# Selecting from films that contain silicon by net spin moment per atom

We now ask which of 8 films that contain silicon has a net spin moment per atom of 0.72 μB, within 0.03 μB, calculating the net spin moment per atom for one candidate at a time with RPBE in SIESTA. All crystal structures had first been relaxed with PBE, and the calculations were then carried out on those structures.

Before starting, we list the density of states near the Fermi level of each candidate, which is known from earlier calculations.

```
candidate        crystal structure                     film  DOS within 0.2 eV of the Fermi level (states/eV per atom)
VPtSi(110)            half-Heusler                    8.2 Å                                                      0.704
VCo2Si(110)                Heusler                    4.0 Å                                                      0.819
ZrHfTi2Si4(010)                  –  10 Å, Zr at the surface                                                      0.608
CaMnSi(100)                 P4/nmm                    7.9 Å                                                      0.584
HfTi2TaSi4(010)                  –  10 Å, Ta at the surface                                                      0.653
HfTi2NbSi4(010)                  –  10 Å, Nb at the surface                                                      0.644
LaMnSi2(001)                  Cmcm                    4.0 Å                                                      0.576
MnSi(001)                    P2_13                    6.8 Å                                                      0.616
```

Earlier results for films that contain silicon show that those with a higher density of states near the Fermi level mostly have a smaller net spin moment per atom, and this guides our choice among the candidates. For the first candidate, VPtSi(110), the net spin moment per atom comes to 0.33 μB. Since the value is too low, the search turns to a lower density of states near the Fermi level, choosing ZrHfTi2Si4(010) (0.608 states/eV per atom). It gives 0.11 μB. The rule of thumb fails for ZrHfTi2Si4(010), whose result lies further from the target, and this reminds us that the density of states near the Fermi level is not the only influence. We carry on with the search. To raise the result, a candidate with a lower density of states near the Fermi level is selected: LaMnSi2(001) (0.576 states/eV per atom), giving 0.92 μB. If we draw a straight line through the last two results, the target falls at a density of states near the Fermi level of roughly 0.584 states/eV per atom. The closest remaining candidate is CaMnSi(100), at 0.584 states/eV per atom, which yields 0.73 μB. That falls within the tolerance, so the search ends here with this crystal after four runs.